**Adjusting biaxial strain in the (0001) plane to reach a target volume per atom in GaInSbN (P3m1)**

The aim is to find the biaxial strain in the (0001) plane at which the volume per atom of GaInSbN (P3m1) reaches 21.71 Å³, within 0.03 Å³, using PBEsol calculations in VASP. Runs are possible only at the following settings: -1, -0.5, 0, +0.5 and +1 %.

The search begins at 0 %, which gives 21.42 Å³.

At present the value is too low. Physics tells us that stretching a crystal usually gives it more volume, so +0.5 % comes next. Its result is 21.56 Å³.

The linear estimate through the last two points is about +1.04 %. At +1 %, the nearest setting available, the result is 21.70 Å³.

With this result inside the tolerance, no further runs are needed.

All of the runs mentioned above appear in the following table, in the order they were carried out.

| strain (%) | volume per atom (Å³) |
|---|---|
| 0 | 21.42 |
| 0.5 | 21.56 |
| 1 | 21.70 |